The aim here is to find the biaxial strain in the (0001) plane that gives AlBPN (P-6m2) a mean nearest-neighbour distance of 1.796 Å within 0.002 Å. All calculations were done with PBE+D3(BJ) in VASP. Only -2.4, -1.6, -0.8 and 0 % can be used as settings.

At 0 %, the first calculation yields 1.825 Å. The value so far is too high. Since stretching a crystal usually moves its atoms apart, I moved to −0.8 %, which gave 1.810 Å.

A linear estimate from the last two points gives about −1.55 %, so I chose the nearest available setting, −1.6 %. This yields 1.796 Å. This is within the tolerance of the target, so I stopped the search here.